This section determines the pressure for which AlN (wurtzite) attains a band gap of 5.89 eV, to within 0.02 eV, using HSE06 calculations in VASP. Structural relaxation had been carried out with PBEsol before the properties were calculated. Only the settings 0, 2, 4 and 8 GPa are available for the runs.

Starting at 0 GPa, the calculation returns 5.56 eV. The search began at one of the two extreme settings, and the value obtained there was too low. This leaves only the settings on a single side as options, and 2 GPa was run next. It gave 5.65 eV. Drawing a straight line through the last two runs places the target near 7.3 GPa. The closest setting that can be used is 8 GPa, and there the result is 5.90 eV. The value now agrees with the target of 5.89 eV within the tolerance, and the search is complete after three runs.